The task was to find the share of Ag replaced by Na at which the Young's modulus of AgCl (rock salt) reached 37.3 GPa, within 0.7 GPa. This was determined with PBEsol calculations in VASP 6.6.1. Only the settings 0, 25, 50 and 100 % were available for runs.

At 50 %, the initial run yielded 35.8 GPa. The result fell short of the target, and a single run did not show which way to go. A second run at 0 % gave 22.3 GPa. Reversing direction after the wrong step, a run at 100 % yielded 39.1 GPa. The search ended without a match. 50 % and 100 % were adjacent settings whose results bracketed 37.3 GPa, yet both fell outside the tolerance. 50 % came closest at 35.8 GPa, and a straight line between the two results reached the target at roughly 73 %.